Target: a Young's modulus of 36 GPa, within 6 GPa. Candidates: 10 crystals of space group P-6m2 that contain magnesium. Method: PET-OMat-S in UPET 0.3.1, one candidate per run. From earlier calculations, the mean nearest-neighbour distance is known for each candidate. The values are:

| candidate | mean nearest-neighbour distance (Å) |
|---|---|
| MgMn6Al2GaAs3 | 2.558 |
| LiMg2 | 3.068 |
| MgZrHg6 | 3.047 |
| Mg4As2Te | 2.605 |
| MgTiIn2N4 | 2.090 |
| MgCo6Si2Ge4 | 2.413 |
| MgTiHg6 | 3.021 |
| Mg2SbBr | 2.867 |
| Li2Y2MgSn | 2.963 |
| MgHfHg6 | 3.038 |

The search is guided by earlier results for crystals of space group P-6m2 that contain magnesium, in which a larger mean nearest-neighbour distance mostly came with a lower Young's modulus.

The search starts with MgTiIn2N4, which gives 125 GPa. Since the value is above the target, the search moves to a larger mean nearest-neighbour distance. MgCo6Si2Ge4, at 2.413 Å, yields 215 GPa. Contrary to the rule of thumb, MgCo6Si2Ge4 lies further from the target. Factors other than the mean nearest-neighbour distance play a part. The search goes on. Since the value is above the target, the search moves to a larger mean nearest-neighbour distance. LiMg2, at 3.068 Å, yields 40 GPa. The crystal meets the criterion, so no further candidate is needed. Total: three runs.